Which of 13 crystals that contain strontium has a maximum zone-centre phonon frequency without LO shift of 697.0 cm⁻¹, within 20.0 cm⁻¹? The maximum zone-centre phonon frequency without LO shift is calculated for one candidate at a time, with SevenNet-0 in SevenNet. Earlier calculations give the volume per atom of each candidate. The table lists these values.

<table>
<tr><th>candidate</th><th>structure</th><th>volume per atom (Å³)</th></tr>
<tr><td>SrZrS2F2</td><td>P4mm</td><td>16.73</td></tr>
<tr><td>Sr2GaAuO4</td><td>P4/mmm</td><td>15.09</td></tr>
<tr><td>KSrLaTeO6</td><td>F-43m</td><td>15.50</td></tr>
<tr><td>BaSr2Nb3O9</td><td>P4/mmm</td><td>13.89</td></tr>
<tr><td>Sr2NbBiO6</td><td>P4/mmm</td><td>15.61</td></tr>
<tr><td>SrSnSO2</td><td>P4/mmm</td><td>17.35</td></tr>
<tr><td>SrCaZrSnO6</td><td>P4mm</td><td>14.32</td></tr>
<tr><td>SrCaNi4As4</td><td>C2/m</td><td>17.24</td></tr>
<tr><td>Sr2ZrO4</td><td>I4/mmm</td><td>15.97</td></tr>
<tr><td>SrNbAl2O6</td><td>R32</td><td>10.50</td></tr>
<tr><td>SrTi2PbO6</td><td>Fm-3m</td><td>12.40</td></tr>
<tr><td>SrNb2PbO6</td><td>P4/mmm</td><td>13.72</td></tr>
<tr><td>SrCaGe2O6</td><td>P4/mmm</td><td>11.19</td></tr>
</table>

Among crystals that contain strontium, a larger volume per atom mostly goes with a lower maximum zone-centre phonon frequency without LO shift. This follows from earlier results and guides the search.

The first candidate is SrSnSO2. Its maximum zone-centre phonon frequency without LO shift comes out at 550.8 cm⁻¹. The result is below the target. The next choice is KSrLaTeO6, with a smaller volume per atom of 15.50 Å³. It gives 754.2 cm⁻¹. A linear estimate from the last two results gives a volume per atom of about 16.02 Å³. The closest remaining candidate is Sr2ZrO4, at 15.97 Å³. It gives 584.3 cm⁻¹. By a linear estimate, the target needs a volume per atom of about 15.66 Å³. Among the remaining crystals, Sr2NbBiO6 is closest at 15.61 Å³. Its result is 698.8 cm⁻¹. This is the crystal we were looking for. No more candidates are needed.